At which biaxial strain in the (11-20) plane does ScAuSe2 (P3m1) have a density of 6.71 g/cm³? Tolerance 0.01 g/cm³. Runs use PET-OMAD-S in UPET. The available settings are -1.2, 0, +1.2 and +2.4 %. Nothing in between can be run.

At 0 % the value is 6.63 g/cm³. -1.2 % is next, because stretching a crystal usually lowers its density and the value so far is too low. It gives 6.71 g/cm³. This meets the target of 6.71 g/cm³. Done after two runs.